The question here is at which biaxial strain in the (0001) plane the volume per atom of Zn5NiO6 (P3m1) reaches 11.793 Å³, within 0.020 Å³. I answer it with calculations using PBEsol in VASP. Runs are possible only at the following settings: -2, -1, 0, +1 and +2 %.

The first run, at 0 %, gives 11.713 Å³. The value so far is too low. Since stretching a crystal usually gives it more volume, the next run moves to +2 %, which gives 11.890 Å³. Linearly, the last two runs point to about +0.9 %. The run at +1 %, as close as the settings allow, gives 11.801 Å³. The result is within the tolerance, so no further runs are needed. The search took three runs in total.